We are given 9 crystals of space group P2. We look for one whose band gap equals 1.989 eV to within 0.080 eV. Each candidate is calculated separately with PBEsol in VASP.

Before starting, we collect the volume per atom of each candidate. These results come from earlier calculations and appear in the table below.

```
candidate   volume per atom (Å³)
HfSi2GeO8                  10.31
InAgW2O8                   12.36
HfTiNb2Si8                 14.57
TaNbSi4                    14.35
HfNbMo2O8                  12.80
Li6BiAsO8                   9.33
Hf2N2O                     12.25
Hf2WGeO8                   13.67
NdYTa2O8                   12.53
```

Among crystals of space group P2, a larger volume per atom mostly goes with a smaller band gap. This is known from earlier results. It helps us choose the next candidate.

First we take Hf2WGeO8. Its band gap is 0.807 eV. The result falls short of the target. The next candidate should have a smaller volume per atom. We take InAgW2O8, whose volume per atom is 12.36 Å³, and obtain 1.312 eV. We draw a straight line through the last two results. It reaches the target near a volume per atom of 10.60 Å³. The closest candidate left is HfSi2GeO8 (10.31 Å³), which gives 3.675 eV. From the last two points, a straight line predicts a volume per atom of roughly 11.77 Å³. The nearest remaining crystal is Hf2N2O, with 12.25 Å³. It yields 1.979 eV. That is close enough to 1.989 eV. This crystal is our answer.